# The biaxial strain in the (0001) plane at which BiSbTe2S (R3m) reaches a chosen in-plane stress

At which biaxial strain in the (0001) plane does the in-plane stress of BiSbTe2S (R3m) come to -1.6 GPa, within 0.2 GPa? This is determined here with PET-MAD-S 1.6+D3(BJ) calculations carried out in UPET. For this question, the available settings are -2, -1, +1 and +2 %. Runs at any setting in between cannot be made.

As a starting point, a run at +2 % yields 1.4 GPa.

So far the value is too high. Since more stretching needs more tensile stress, the next setting should lie on the side that corrects this, and -1 % was chosen. It gave -0.8 GPa.

By a linear estimate from the two most recent runs, the target lies at about -2.1 %. The calculation at the nearest available setting, -2 %, gives -1.6 GPa.

The value now agrees with the target of -1.6 GPa within the tolerance, and the search is complete after three runs.